Which of 8 crystals that contain oxygen has a volume per atom of 11.839 Å³, within 0.200 Å³? The volume per atom is calculated with PBEsol in the unnamed code, one candidate at a time. The candidates and their known mean atomic mass:

| candidate | structure | mean atomic mass (u) |
|---|---|---|
| ZrHfTi2O8 | Cm | 41 |
| LaYAl2O6 | P-3m1 | 38 |
| Y2SeO2 | I4/mmm | 58 |
| MgCd2SnO4 | P3m1 | 54 |
| CaO | rock salt | 28 |
| KLaTiO4 | P4/nmm | 41 |
| TiNi4GeO8 | F-43m | 35 |
| Ca2ZrRuO6 | I4/m | 37 |

Among crystals that contain oxygen, a higher mean atomic mass has mostly gone with a larger volume per atom in earlier results, and the search uses this.

The calculation for MgCd2SnO4, the first candidate, yields 15.704 Å³. Too high, so next comes a crystal with a lower mean atomic mass: Ca2ZrRuO6, at 37 u. It gives 12.102 Å³. From the last two results, a linear estimate puts the target near a mean atomic mass of 36 u. The next candidate is therefore TiNi4GeO8, with 35 u. It gives 9.965 Å³. Outcome after three runs: no hit. The expected range for the mean atomic mass is 35 u to 37 u, and no candidate left untried lies in it. The value for Ca2ZrRuO6 came closest, at 12.102 Å³.